Target formation energy in crystals that contain cadmium

This search looks for a formation energy of -0.737 eV/atom, within 0.050 eV/atom, among 10 crystals that contain cadmium. Each candidate is calculated in turn, using SevenNet-0 in SevenNet 0.13.0. The table lists the volume per atom of each candidate from earlier calculations.

```
candidate,structure,volume per atom (Å³)
Ga2Cd4AgAuO8,C2,15.72
Sr2CdPdO4,P4/mmm,18.58
Zn4CdS5,I-4m2,21.35
CdHgSeS,R3m,28.44
CdPbF4,R-3m,15.71
KCdGeO3F,P-6m2,17.81
HfCd2SiN4,Pc,14.07
ScAlCdAg,F-43m,19.28
Zn6CdHgSe8,Cm,25.25
Zn4CdO5,Cm,13.22
```

The search relies on a rule for crystals that contain cadmium. From earlier results, those with a larger volume per atom mostly show a higher formation energy. First candidate: Zn4CdO5. Result: -1.367 eV/atom. This falls short. The next candidate, Sr2CdPdO4, has a larger volume per atom of 18.58 Å³. Its result is -1.571 eV/atom. Sr2CdPdO4 goes the wrong way. The volume per atom alone does not decide the result. We continue. As the last result is too low, Zn6CdHgSe8, with a larger volume per atom (25.25 Å³), was calculated next and gave -0.627 eV/atom. This is too high. So a crystal with a smaller volume per atom is next: Zn4CdS5, with 21.35 Å³. It gives -0.769 eV/atom. The search is complete. This is the crystal it was looking for.